MACE-MPA-0 calculations in MACE 0.3.16, one candidate at a time, are used to find which of 15 crystals that contain barium has a shear modulus of 34.4 GPa to within 3.0 GPa.

Known volumes per atom of the candidates, from earlier calculations:

| candidate | structure | volume per atom (Å³) |
|---|---|---|
| Ba3Zr2HfO9 | Cmmm | 15.238 |
| BaSc2ZrS4 | C2/m | 22.302 |
| BaCa2PbS | P4/mmm | 36.026 |
| BaCaGa8 | Cmmm | 22.190 |
| Ba3EuO4 | Pm-3m | 20.771 |
| BaSr3I4O2 | Cm | 33.990 |
| Ba2PdPbO4 | I4/mmm | 18.185 |
| BaPbSO2 | P4/mmm | 20.470 |
| Ba2Na3SrP3 | Amm2 | 27.608 |
| BaSrI2O | Ima2 | 35.159 |
| BaAu2SnO4 | P-3m1 | 19.566 |
| Ba3Zr2HfO9 | P4/mmm | 15.239 |
| Ba2ZrNbO6 | Fm-3m | 14.863 |
| Ba3HfSn2O9 | P4/mmm | 14.716 |
| BaHf2PbO6 | P4/mmm | 14.625 |

For crystals that contain barium, earlier results link volume per atom and shear modulus: where the volume per atom is larger, the shear modulus is mostly lower. This sets the order of the search. Ba3EuO4 is calculated first and gives 39.2 GPa. Too high, so a crystal with a larger volume per atom is next: BaSc2ZrS4 (volume per atom 22.302 Å³). It gives 34.5 GPa. That is within the tolerance around the target of 34.4 GPa, so this crystal is the answer. The search took two runs.